Here we search for one setting. What pressure brings the density of states at the Fermi level of SrZrFe4 (F-43m) to 1.25 states/eV per atom? We accept any result within 0.06 states/eV per atom. The runs use FLEUR with PBE. Our choice is limited to 0, 4, 8, 12 and 16 GPa. Any other setting is outside what we can compute.

First try: 4 GPa. This gives 1.42 states/eV per atom.

The value is above the target. With a single point we cannot yet see the direction. We try 8 GPa. The result is 1.10 states/eV per atom.

None of the settings gives a result within the tolerance. The target of 1.25 states/eV per atom is bracketed by the neighbours 4 GPa and 8 GPa. Of these, 8 GPa comes closest, with 1.10 states/eV per atom. If we join the two results by a straight line, the target sits at about 6.1 GPa.